I looked for the biaxial strain in the (001) plane at which the band gap of FeF2 (rutile) comes to 3.695 eV, within 0.007 eV, using HSE06 in VASP. Structure relaxation was done earlier, with r2SCAN. The available settings for runs are -1, 0, +1 and +2 %, and no others.

The first run, at 0 %, gives 3.756 eV.

The value is too high. With only one run the direction is unknown, so I tried +1 %, which gives 3.700 eV.

This meets the target of 3.695 eV within the tolerance, and the search stops after two runs.